Target: a lattice parameter c of 6.77 Å for MgSn5O6 (Cm), within 0.03 Å. The pressure is varied in r2SCAN+D3(BJ) runs with VASP 6.6.1. We can run at 0, 5, 10 and 20 GPa only.

The search starts at 0 GPa, which gives 7.17 Å. Pressure usually shortens the lattice parameters. With the current value too high, the next setting is 5 GPa, which yields 6.90 Å. Right direction, not far enough. Next is 10 GPa, which gives 6.75 Å. That is close enough to the target of 6.77 Å, and the search stops after three runs. An interpolation between runs gives about 9.33 GPa for exactly 6.77 Å.

Below are all runs from this page, in the order they were made.

| pressure (GPa) | c (Å) |
|---|---|
| 0 | 7.17 |
| 5 | 6.90 |
| 10 | 6.75 |